Calculations with PBE in VASP 6.6.1 were used to establish at which pressure the lattice parameter a of SiGe2 (C2/m) comes to 12.8346 Å, with a tolerance of 0.0200 Å. Calculations are available only at 0, 2, 4 and 8 GPa.

Starting at 0 GPa gave 13.2391 Å. It is known that pressure usually shortens the lattice parameters. Because the current value is too high, 4 GPa was chosen next, and it yielded 13.0136 Å. A linear estimate from the last two results places the target near 7.2 GPa. The closest available setting is 8 GPa, which gave 12.8327 Å. This is within the tolerance of the target, and the search was ended after three runs.